Our target is a volume per atom of 12.325 Å³, with a tolerance of 0.600 Å³. The candidates are 9 crystals of space group P-31m. We compute their volumes per atom one by one with optB88-vdW in SIESTA 5.4.2. The following table lists the mean atomic mass of each candidate, which is known beforehand.

```
candidate  mean atomic mass (u)
W2N                       127.2
Pt2SnS6                    77.9
ZrGeCl6                    47.1
Nb2N                       66.6
ZrTiCl6                    44.0
ZrHfCl6                    60.3
ZrHf2Se6                  102.4
ZrSnCl6                    52.8
Nb2C                       65.9
```

For crystals of space group P-31m, earlier results link the mean atomic mass to the volume per atom. A higher mean atomic mass mostly comes with a smaller volume per atom. The search follows this trend. Step 1: calculate ZrHf2Se6. The result is 25.739 Å³. The last result lies above the target. We pick W2N, since its mean atomic mass of 127.2 u is higher. Its result is 12.572 Å³. This lies within the tolerance. The search therefore stops at this crystal.